Searching crystals of three elements for a target density

This search goes through 15 crystals of three elements looking for a density of 6.281 g/cm³ within 0.300 g/cm³. The density of each candidate comes from a separate PBEsol calculation in VASP 6.6.1. Each candidate's mean atomic mass is available from the outset and is listed below.

| candidate | mean atomic mass (u) |
|---|---|
| Fe2NiPt5 (I4/mmm) | 143 |
| La2HC (R-3m) | 73 |
| LaMn3Si2 (P6/mmm) | 60 |
| HfTi3N4 (C2/m) | 47 |
| Al2TeC (P-4m2) | 48 |
| In2Ni3Ag (P6/mmm) | 86 |
| ZnGa2S4 (spinel) | 48 |
| Ca3In2As4 (Pnnm) | 72 |
| NbAsP (Cm) | 66 |
| ErAg4Re (F-43m) | 131 |
| ZrGe3O8 (Cm) | 36 |
| TiCuS2 (P-3m1) | 44 |
| Zn2Sn3O5 (I4/mmm) | 57 |
| Pr2SnPb2 (P4/mbm) | 163 |
| Y2Cd3Pb3 (P-6m2) | 142 |

Earlier results for crystals of three elements show that those with a higher mean atomic mass mostly have a higher density. This guides which candidate to try next.

1. Our first calculation is for ZnGa2S4, with a result of 4.306 g/cm³.
2. Since we fell short, the next choice is Ca3In2As4, with a higher mean atomic mass of 72 u. Its result is 4.771 g/cm³.
3. A linear estimate from the last two results points to a mean atomic mass of roughly 150 u. We take Fe2NiPt5, at 143 u the nearest one left, and obtain 17.220 g/cm³.
4. From the last two results, a linear estimate gives a mean atomic mass of about 81 u. In2Ni3Ag, at 86 u, is the closest remaining candidate, and the calculation gives 8.669 g/cm³.
5. Going by a straight line through the last two points, the target should sit at a mean atomic mass of about 70 u. The best match still available is La2HC, with 73 u. Its result is 6.387 g/cm³.

The result of 6.387 g/cm³ for La2HC is within tolerance, and the search ends here after five runs.